At which biaxial strain in the (11-20) plane does the density of Si3Ge4Sn3 (R3m) reach 4.72 g/cm³, within 0.01 g/cm³? Calculations with r2SCAN in VASP 6.6.1 answer this. Runs are available only at 0, +1, +2 and +3 %.

A first calculation at 0 % yields 4.78 g/cm³. It is known that stretching a crystal usually lowers its density. The value so far being too high, +1 % was chosen next and gave 4.71 g/cm³. After two runs, the setting +1 % gives 4.71 g/cm³, which meets the target of 4.72 g/cm³. Interpolation between the results gives about +0.86 % for exactly 4.72 g/cm³.